We want to find the share of Co replaced by Ru at which Co3Ni2Si10 (Immm) has a lattice parameter c of 19.3073 Å, give or take 0.0200 Å. The runs use PBE in SIESTA 5.4.2. Calculations are possible at 0, 33.3, 66.7 and 100 %, and at no other settings.

At 100 %, the first calculation comes out at 19.5532 Å.
With the first run at the end of the range already too high, every remaining candidate lies on one side. The workflow picks 33.3 % and obtains 19.3190 Å.
That is close enough to 19.3073 Å, and the search ends after two runs.